Calculations with PBEsol, run in the unnamed plane-wave code, were used to find the biaxial strain in the plane normal to [001] that brings the shortest interatomic distance of BN (P6_3/mmc) to 1.445 Å, allowing a deviation of 0.002 Å. For this question the available runs cover -3, -2.4, -1.8, -1.2, -0.6 and 0 % only.

The search begins at -0.6 %, where the result is 1.435 Å.

Given that stretching a crystal usually moves its atoms apart, a result that is too low calls for a move toward 0 %. The run there gives 1.444 Å.

This result lies within the tolerance, and the search ends.